**Solution sheet: strain along [1-100] under uniaxial stress and the uniaxial stress of Ni (hcp)**

For Ni (hcp), the uniaxial stress should be -4.1 GPa, within 0.4 GPa. Which strain along [1-100] under uniaxial stress gives this? MEAM calculations in LAMMPS are used to find out. The available settings are -1.6, -0.8, +0.8 and +1.6 %, and no others.

First run: +1.6 %. Result: 4.1 GPa. The result is too high. Recall that more stretching needs more tensile stress. We therefore try +0.8 % and get 2.1 GPa. A straight line through the last two runs reaches the target at about -1.68 %. The nearest available setting is -1.6 %. It gives -4.4 GPa. This is within the tolerance. The search ends.